# Finding the share of Al replaced by In at which Al (fcc) reaches a target volume per atom

For Al (fcc), we look for the share of Al replaced by In that gives a volume per atom of 24.79 Å³ within 0.60 Å³. Each run is a calculation with SevenNet-0 in SevenNet. Calculations can be carried out only at the following settings: 0, 25, 50, 75 and 100 %.

Starting at 50 %, the value comes out as 22.32 Å³. The result falls short of the target. With only one run, the direction is not yet known, so 75 % is tried next, giving 25.13 Å³. This agrees with the target of 24.79 Å³ within the tolerance, which concludes the search after two runs. Exactly 24.79 Å³ would be expected at about 72.0 %, by interpolation between the runs.